One of 10 crystals with the zinc-blende structure is wanted whose band gap is 1.8 eV within 0.1 eV. The band gap comes from HISS runs in the unnamed plane-wave code, one crystal per run. Relaxation of the structures had been done earlier, with r2SCAN.

The mean atomic mass of each candidate is already known:

| candidate | mean atomic mass (u) |
|---|---|
| ZnS | 49 |
| BeSe | 44 |
| InAs | 95 |
| BeS | 21 |
| GaP | 50 |
| AlP | 29 |
| InP | 73 |
| CdS | 72 |
| ZnSe | 72 |
| CuS | 48 |

Guide for the choice: in earlier results for crystals with the zinc-blende structure, the band gap was mostly smaller where the mean atomic mass was higher.

The calculation for GaP, the first candidate, yields 2.5 eV. Above the target. Next is CdS, whose mean atomic mass is higher at 72 u, with a result of 2.6 eV. The result for CdS moved away from the target, against the rule of thumb, so the mean atomic mass is not all that matters. Since that is too high, InAs, with a higher mean atomic mass of 95 u, is next. Result: 0.7 eV. Below the target. Next is InP, whose mean atomic mass is lower at 73 u, with a result of 1.8 eV. That is the crystal sought. Search complete after four runs.